The goal is the pressure that brings the c-axis product of resistivity and mean free path of CaSi2 (R-3m) to 33.614 ×10⁻¹⁶ Ω m², within 0.200 ×10⁻¹⁶ Ω m². We calculate with PBEsol in VASP. For this question, the data set offers runs at 0, 1, 2 and 4 GPa and nowhere else.

We start at 1 GPa and obtain 34.460 ×10⁻¹⁶ Ω m².

The result exceeds the target. To learn which way to move, we add a run at 2 GPa and get 33.647 ×10⁻¹⁶ Ω m². This lies within the tolerance, so the search stops.